# Which volume per atom gives Se (fcc) the pressure we want?

At which volume per atom does the pressure of Se (fcc) reach -7.7 GPa, within 0.8 GPa? I answer this with PBEsol calculations in the unnamed plane-wave code. Keep in mind that the calculations cover just 16.991, 18.535, 19.308, 20.08, 20.852 and 21.624 Å³. Values in between were not computed.

At 20.852 Å³, the first result is -5.4 GPa.

The value so far is too high. Since a smaller volume means a higher pressure, I know which side to search on, and I try 21.624 Å³ next. It gives -7.3 GPa.

The result lies within the tolerance, so I am done after two runs.